Which of 13 films with (001) faces that contain sulfur has a work function of 5.301 eV, within 0.100 eV? To answer this, we run PBEsol calculations in VASP 6.6.1, one candidate at a time.

The table below lists the mean nearest-neighbour distance for each candidate, taken from earlier calculations.

```
candidate     crystal structure                     film  mean nearest-neighbour distance (Å)
NiSbS(001)                P2_13                    5.9 Å                                2.318
GdYS2(001)                    –  11 Å, Gd at the surface                                2.696
Ni3S2O(001)                   –   14 Å, O at the surface                                2.089
GaMo4S8(001)              F-43m                    4.8 Å                                2.300
V4GaS8(001)               F-43m                   14.3 Å                                2.256
NiS2(001)                  Pa-3                   11.0 Å                                2.154
NiS(001)              rock salt                   11.6 Å                                2.229
MnS(001)              rock salt                    7.4 Å                                2.473
CoS2(001)                  Pa-3                    8.1 Å                                2.171
LuS(001)              rock salt                   21.2 Å                                2.612
PtSnS(001)                P2_13                   12.2 Å                                2.440
Pd4S(001)               P-42_1c                    8.3 Å                                2.288
LaS(001)              rock salt                   14.5 Å                                2.851
```

The choice follows a trend from earlier results. In films with (001) faces that contain sulfur, the work function is mostly smaller when the mean nearest-neighbour distance is larger. The first candidate is V4GaS8(001), and its work function is 5.170 eV. Because the result is too low, we move to a smaller mean nearest-neighbour distance and choose NiS(001) (2.229 Å). Its result is 5.254 eV. That is close enough to 5.301 eV, and the search ends with this crystal.